At what pressure does HfZnP2 (R3m) have a maximum zone-centre phonon frequency without LO shift of 377.05 cm⁻¹, within 0.70 cm⁻¹? Calculations with PBE in GPAW 26.7.0 answer this. Of all possible settings, only 0, 1, 2 and 4 GPa are covered by calculations.

At 0 GPa, the starting point, the result is 363.19 cm⁻¹. Too low a value at the very first setting, which lies at one end of the range, leaves settings on one side only. Of these, 2 GPa is tried next and gives 370.43 cm⁻¹.

A straight line through the last two runs reaches the target at about 3.8 GPa. The nearest available setting is 4 GPa, which gives 376.77 cm⁻¹. That result meets the target of 377.05 cm⁻¹ within the tolerance, so no further runs are needed.

The runs described above are listed below in the order in which they were made.

```
pressure (GPa),"max. phonon at Γ, no LO shift (cm⁻¹)"
0,363.19
2,370.43
4,376.77
```